Locating the share of S replaced by Se at which CdZnS2 (P-4m2) attains a given lattice parameter c

We sought the share of S replaced by Se at which the lattice parameter c of CdZnS2 (P-4m2) reaches 5.833 Å to within 0.010 Å, using Stillinger-Weber calculations in LAMMPS 22 Jul 2025. Runs are available at 0, 25, 50, 75 and 100 % and at no other settings.

An initial calculation at 75 % returned 5.770 Å.

The value is too low, and one point alone does not indicate the direction of the trend. A second run at 25 % gave 5.648 Å.

This moved away from the target. We therefore turned to the opposite side and calculated at 100 %, obtaining 5.836 Å.

With this value inside the tolerance, the search was concluded.